At what strain along [100] under uniaxial stress is the density of Nb2Cr2CN (P4mm) equal to 7.86 g/cm³, within 0.01 g/cm³? We answer with r2SCAN runs in VASP 6.6.1. The search is restricted to -4.5, -3, -1.5 and 0 %, since no other settings can be run.

A first run at 0 % yields 7.74 g/cm³.

Because stretching a crystal usually lowers its density, a result that is too low calls for -3 % next. It gives 7.86 g/cm³.

This lies within the tolerance, so the search ends after two runs.